**Picking out one of the films that contain silicon by its ionisation energy**

Using GPAW 26.7.0 with RPBE, I went through 12 films that contain silicon one at a time to find one with an ionisation energy of 7.3 eV, within 0.1 eV. Before these calculations, the structures had been relaxed with PBE. The table lists the band gap of each candidate, known from previous calculations.

```
candidate	crystal structure	film	band gap (eV)
SiC(10-10)	wurtzite	8.0 Å, H-capped	3.027
Si3N4(0001)	P6_3/m	5.9 Å	2.226
SiO2(010)	Cc	13.2 Å	1.743
ZrSiO4(001)	I4_1/a	8.0 Å	3.826
ZnSiN2(010)	Pna2_1	9.5 Å	2.470
Si2GeC(11-20)	P3m1	3.5 Å	0.619
SiGeO4(110)	C222_1	5.1 Å	4.404
SiSn(110)	zinc blende	4.3 Å, H-capped	2.075
SiCO4(110)	C222_1	4.5 Å	6.697
SiGeN2O(001)	P2_1	9.7 Å	2.587
SiSnC2(11-20)	P6_3mc	6.7 Å	0.572
TiSiC2(11-20)	P3m1	4.9 Å	0.416
```

Guide for the choice: in earlier results for films that contain silicon, those with a larger band gap mostly also have a higher ionisation energy.

First candidate: SiGeN2O(001). Its ionisation energy comes out at 6.3 eV. That's too low, so next is a crystal with a larger band gap: ZrSiO4(001), at 3.826 eV. It gives 7.3 eV. This result fits, so this crystal is the answer and the search ends.